**Target volume per atom within crystals that contain tin**

Among 13 crystals that contain tin, one with a volume per atom of 33.848 Å³, within 0.600 Å³, is sought. Each candidate gets its own MACE-MPA-0 calculation in MACE 0.3.16. Each candidate is listed with its mean atomic mass, which is already known.

```
candidate           mean atomic mass (u)
Li2MoSnO6 (R3)                     32.45
KAlSn2O6 (P4/mmm)                  39.95
CdSnH2O4 (Pm)                      37.14
SnPb4S5 (Immm)                    110.78
Si2Sn (Imm2)                       58.29
Ti2Si3Sn2C3 (R3m)                  45.34
SnPbTe2 (C2/m)                    145.28
BaSrTiSnO6 (F-43m)                 48.75
CuPd3Sn4 (P-3m1)                  107.21
Si2GeSnO8 (Pm)                     31.29
Zr2TiSnO8 (Pmma)                   39.75
InCu3Au3Sn5 (P3m1)                124.16
GeSnS2 (P4/mmm)                    63.86
```

For crystals that contain tin, earlier calculations found a larger volume per atom mostly where the mean atomic mass is higher. The next candidate is picked on that basis.

The search begins with CuPd3Sn4, whose volume per atom is 20.483 Å³. Since the value is too low, SnPbTe2 is tried next for its higher mean atomic mass of 145.28 u. It gives 34.111 Å³. The search ends here, with this crystal as the answer.